**The bulk modulus of AlSb (zinc blende) as a function of share of Al replaced by In: locating the target**

This part of the work searches over share of Al replaced by In for AlSb (zinc blende) until its bulk modulus matches 42.86 GPa to within 0.60 GPa, using PBEsol calculations in VASP. For now, the set of settings we can run is limited to 0, 25, 50, 75 and 100 %.

The first run, at 25 %, gives 50.98 GPa.

That is too high, and one run doesn't tell us which way to go, so we tried 50 % next. It gives 48.46 GPa.

Right direction, not far enough yet. Going on to 75 %, we get 44.42 GPa.

We are heading the right way and need to go further, so the next run is at 100 %. It comes out at 42.58 GPa.

This meets the target of 42.86 GPa within the tolerance, and the search is finished.

If we interpolate between the runs, a value of exactly 42.86 GPa corresponds to about 96.2 %.